Our task is to find the thickness of a film with (10-10) faces at which InN (wurtzite) has a minimum direct gap of 0.647 eV, within 0.020 eV. Calculations with PBE, run in VASP, will answer it. The choice is restricted to 6.2, 9.3, 12.4 and 15.5 Å, since these are the only settings at which a run can be made.

We begin at 12.4 Å and obtain 0.230 eV. Too low, then. One point says nothing about direction, so we add a run at 9.3 Å and obtain 0.354 eV. The last step went the right way but not far enough, so we go on to 6.2 Å. This gives 0.636 eV. That is close enough to the target of 0.647 eV, so we stop.